This section seeks, among 12 crystals that contain aluminium, a crystal whose minimum direct gap equals 2.1 eV to within 0.2 eV, with each candidate calculated in turn using HSE06 as implemented in Quantum ESPRESSO. Before these calculations were carried out, the crystal structures had been relaxed with a different method, r2SCAN.

For all candidates the mean atomic mass is known in advance, as the following table shows.

```
candidate,structure,mean atomic mass (u)
LiAl2AgO4,P-6m2,29.10
BaHfAl2O6,P4/mmm,46.58
LiHfAlPd,F-43m,79.71
LaScAl2O6,P-3m1,33.38
LiHf2AlO6,P4/mmm,48.69
Al2SiO5,C2/c,20.26
Sc3AlN4,P2/m,27.23
AlAuPt2F12,P-1,52.63
Al2O3,R3m,20.39
HfAlAu,half-Heusler,134.15
AlCuPt2F12,P-1,44.29
AlP,wurtzite,28.98
```

Previous results for crystals that contain aluminium suggest an opposing trend: where the mean atomic mass is higher, the minimum direct gap is mostly smaller, and the search draws on this. Starting with BaHfAl2O6, the calculation gives a minimum direct gap of 4.0 eV. Because the value exceeds the target, LiHfAlPd is tried next, since its mean atomic mass of 79.71 u is higher. It returns 1.6 eV. With the value too low, the next choice is AlAuPt2F12, which has a lower mean atomic mass of 52.63 u and gives 2.0 eV. This is accordingly the crystal that the search set out to find.